# A target minimum direct gap among crystals that contain germanium

Among 12 crystals that contain germanium, the search looks for one with a minimum direct gap of 4.5 eV, within 0.2 eV. Each candidate is calculated separately with vdW-DF-cx in SIESTA. The crystal structures were relaxed beforehand with a different method, PBEsol. Each candidate's mean atomic mass is available in advance and appears in the table below.

| candidate | structure | mean atomic mass (u) |
|---|---|---|
| SiGeO4 | C222_1 | 27.5 |
| HfTiGe2O8 | C222 | 41.6 |
| SiGeSn2O8 | I-4 | 38.8 |
| ZrGeO4 | Cmmm | 38.0 |
| Hf2SiGeO8 | I-4 | 48.8 |
| TiGeO4 | Cmmm | 30.7 |
| Ge3Sn3N8 | R3 | 49.0 |
| Si2GeSnO8 | Pm | 31.3 |
| Zr2SiGeO8 | I-4 | 34.3 |
| Si3GeSn | Cm | 55.1 |
| Cs2Ge2Br3Cl3 | P4mm | 75.7 |
| Ru8Si7Ge | R3 | 67.4 |

The choice of candidate follows a trend from earlier results for crystals that contain germanium: where the mean atomic mass is higher, the minimum direct gap is mostly smaller.

Calculation of Zr2SiGeO8 comes first and gives 4.2 eV. Too low. The next candidate, TiGeO4, has a lower mean atomic mass of 30.7 u and gives 1.2 eV. Contrary to the rule of thumb, TiGeO4 lies further from the target, which shows that mean atomic mass alone does not decide. The search goes on. To raise the result, the search moves to a lower mean atomic mass, choosing SiGeO4 (27.5 u). Its result is 4.4 eV. With this value inside the tolerance, the crystal is the one sought, and the workflow finishes after three runs.